# Worked exercise: searching crystals that contain cobalt for a given Fermi velocity

Exercise: search 11 crystals that contain cobalt for a Fermi velocity of 5.5 ×10⁵ m/s. The tolerance is 0.2 ×10⁵ m/s. We calculate one candidate at a time with MS2 in GPAW.

Earlier calculations give the volume per atom of each candidate. The table below lists these values.

| candidate | structure | volume per atom (Å³) |
|---|---|---|
| NbCo2Ir | P4/mmm | 12.70 |
| CoPt | P4/mmm | 13.33 |
| CrCo2Ge | Heusler | 11.50 |
| TaCo2Ir | P4/mmm | 12.69 |
| CoSi2 | fluorite | 12.66 |
| AlCo | CsCl type | 11.31 |
| AlCoCu | I4mm | 11.54 |
| Ga2CoRu | Heusler | 12.56 |
| HfCo | CsCl type | 15.56 |
| AlCoAg | I4mm | 13.46 |
| TiCo2Ir | P4/mmm | 12.17 |

For crystals that contain cobalt, earlier results link the volume per atom to the Fermi velocity. A larger volume per atom mostly comes with a higher Fermi velocity. The search follows this trend.

Step 1: calculate AlCoAg. The result is 4.7 ×10⁵ m/s.

The last result lies below the target. We pick HfCo, since its volume per atom of 15.56 Å³ is larger. Its result is 5.5 ×10⁵ m/s.

The tolerance is met. We have found the crystal after two runs.